### Finding the biaxial strain in the (0001) plane that gives KLiTa2O6 (R3) its desired volume per atom

Calculations with PBE, performed in VASP, are used to locate the biaxial strain in the (0001) plane at which KLiTa2O6 (R3) has a volume per atom of 13.3 Å³, within 0.1 Å³. Within this study, a crystal can be computed at -2.4, -1.2, 0, +1.2 and +2.4 % only.

The search begins at +1.2 %, where the result is 13.1 Å³. It is well established that stretching a crystal usually gives it more volume. As the current result was too low, the setting +2.4 % was the sensible next choice, and it returned 13.3 Å³. This meets the target within the tolerance, and two runs were needed in all.